For Al2AsP (Cm), the biaxial strain in the (001) plane is sought at which the strain normal to the plane comes to -1.020 %, within 0.100 %. Each run is a calculation with GFN1-xTB in tblite 0.8.0. The set of settings at which calculations were possible is limited to -1.6, -0.8, +0.8 and +1.6 %.

The search begins at -0.8 %, where the value obtained is 0.501 %. The search has so far produced a value that is too high. As a crystal that is stretched in a plane usually gets thinner across it, the next run is made at +1.6 %, which returns -0.957 %. The target is thus reached within the tolerance, and the search ends here.